Matching a prescribed minimum direct gap within a set of crystals that contain germanium

Calculations with PBE+D3 in GPAW are used, one candidate at a time, to find which of 8 crystals that contain germanium has a minimum direct gap of 0.6 eV to within 0.1 eV. Listed in the following table is the mean nearest-neighbour distance of each candidate, as obtained in earlier calculations.

```
candidate,mean nearest-neighbour distance (Å)
GeO2 (P6_222),1.76
GeO2 (I4_1/amd),1.89
GeO2 (rutile),1.90
CsGeI3 (cubic perovskite),3.24
MgGeN2 (R3m),1.89
GeSiC2 (P-4m2),1.92
CsGeI3 (R3m),3.09
CsGeBr3 (R3m),2.87
```

Earlier results for crystals that contain germanium show that those with a larger mean nearest-neighbour distance mostly have a smaller minimum direct gap. This guides the choice among the candidates. The first candidate is GeO2 (P6_222), with a minimum direct gap of 2.9 eV. With the value too high, CsGeI3 (cubic perovskite) follows, having a larger mean nearest-neighbour distance of 3.24 Å. It gives 0.6 eV. The tolerance is satisfied, which identifies this crystal as the one the search was looking for.